**Effective hole mass as a selection criterion for crystals of space group P3m1**

This entry seeks a crystal with an effective hole mass of 0.183 mₑ, within 0.020 mₑ, among 13 crystals of space group P3m1. Each candidate is calculated in turn with SCAN, using VASP. The table below lists the minimum direct gap for each candidate, taken from earlier calculations.

| candidate | minimum direct gap (eV) |
|---|---|
| AlGaInP3 | 1.5 |
| Ga2BP3 | 1.2 |
| Al2BP3 | 1.6 |
| Al3SbAs2 | 1.1 |
| In3BN4 | 0.4 |
| AlInAsP | 1.2 |
| AlInAs2 | 0.9 |
| InAlN2 | 1.3 |
| Zr2Si3C5 | 1.1 |
| Al2BN3 | 5.0 |
| Pb4Te3Se | 1.3 |
| Cd4Te3Se | 0.7 |
| AlInP2 | 2.0 |

For crystals of space group P3m1, earlier calculations indicate that the effective hole mass is mostly larger where the minimum direct gap is larger. The selection of candidates follows this trend. Starting with Zr2Si3C5, one obtains 0.474 mₑ. The value lies above the target, so In3BN4, whose minimum direct gap of 0.4 eV is smaller, is calculated next, giving 0.167 mₑ. That result is within the tolerance, and this crystal is therefore the one sought.